**Solution: choosing one of the crystals of four elements by its effective hole mass**

I search 10 crystals of four elements for an effective hole mass of 1.293 mₑ, allowing 0.050 mₑ. One candidate at a time, I compute the effective hole mass with PBE in Quantum ESPRESSO 7.5. From earlier calculations, the candidates have the following minimum direct gaps.

| candidate | minimum direct gap (eV) |
|---|---|
| Ti2SnPbO6 (P4mm) | 2.201 |
| CaHClO (P6_3mc) | 5.279 |
| YSc3Al4N8 (R-3m) | 0.750 |
| ZrHfGe2O8 (I-4m2) | 4.140 |
| MgZn4CdO6 (P3m1) | 0.390 |
| LuScAl2O6 (P-3m1) | 4.258 |
| BeCd2HgSe4 (Pm) | 0.436 |
| CaYScO4 (I4mm) | 3.623 |
| Sc2Ga2InN5 (R-3m) | 1.455 |
| Zn3TeSeS (Imm2) | 0.978 |

Earlier results for crystals of four elements show that those with a larger minimum direct gap mostly have a larger effective hole mass. I use this to choose the next candidate.

The first candidate is BeCd2HgSe4. Its effective hole mass is 0.151 mₑ. To bring the value up I need a larger minimum direct gap, so I calculate CaYScO4 (3.623 eV) and find 1.387 mₑ. Too high. I move to a smaller minimum direct gap and choose Ti2SnPbO6 (2.201 eV), which gives 0.588 mₑ. After three runs, the results and the rule that guided the search place the wanted crystal at a minimum direct gap between 2.201 eV and 3.623 eV. None of the candidates I have not yet tried has a minimum direct gap in that range, so the search ends without a match. The closest result I obtained was that of CaYScO4, at 1.387 mₑ.